The target is a maximum zone-centre phonon frequency without LO shift of 520.0 cm⁻¹ for Si (diamond), with a tolerance of 0.8 cm⁻¹. The setting varied is the pressure. Each run uses PBEsol in Quantum ESPRESSO 7.5. Calculations could be carried out at 0, 1, 2 and 3 GPa and at no other settings.

A first calculation at 3 GPa returns 524.8 cm⁻¹.

Since the first setting lies at one end of the range, a result that is too high leaves only one side open. The search moves to 1 GPa. This run gives 514.7 cm⁻¹.

By a linear estimate, the target lies at roughly 2.0 GPa. The run is made at 2 GPa, the nearest available setting. It returns 519.8 cm⁻¹.

The result falls within the tolerance. In total, the search took three runs.

Each run mentioned so far appears in the table below. Rows follow the order in which the runs were made.

| pressure (GPa) | max. phonon at Γ, no LO shift (cm⁻¹) |
|---|---|
| 3 | 524.8 |
| 1 | 514.7 |
| 2 | 519.8 |